Which of the 10 films with (111) faces that contain fluorine reaches an ionisation energy of 9.9 eV, within 0.1 eV? The candidates are calculated in turn with HSE06@PBE, using GPAW. The geometries entering these calculations come from an earlier relaxation with PBE. The band gap of each candidate is known from earlier calculations and is listed in the following table.

| candidate | crystal structure | film | band gap (eV) |
|---|---|---|---|
| Si4F(111) | – | 13 Å, H-capped, F at the surface | 1.498 |
| CdF2(111) | fluorite | 6.3 Å | 5.184 |
| SrF2(111) | fluorite | 13.5 Å | 8.339 |
| BaF2(111) | fluorite | 7.2 Å | 7.975 |
| Ca2ClF3(111) | – | 13 Å, Cl at the surface | 6.815 |
| Cd3Br2F4(111) | – | 10 Å, Br at the surface | 3.115 |
| CaF2(111) | fluorite | 6.4 Å | 8.551 |
| Cd3H2F4(111) | – | 10 Å, H at the surface | 3.279 |
| Cd3Cl2F4(111) | – | 10 Å, Cl at the surface | 4.135 |
| Ca2HF3(111) | – | 13 Å, H at the surface | 5.675 |

The choice is guided by earlier results for films with (111) faces that contain fluorine, which show that those with a larger band gap mostly have a higher ionisation energy.

1. The calculation for SrF2(111), the first candidate, yields 9.5 eV.
2. Too low. We move to a larger band gap and take CaF2(111), whose band gap is 8.551 eV. The result is 9.8 eV.

The target is met by CaF2(111), which gives 9.8 eV.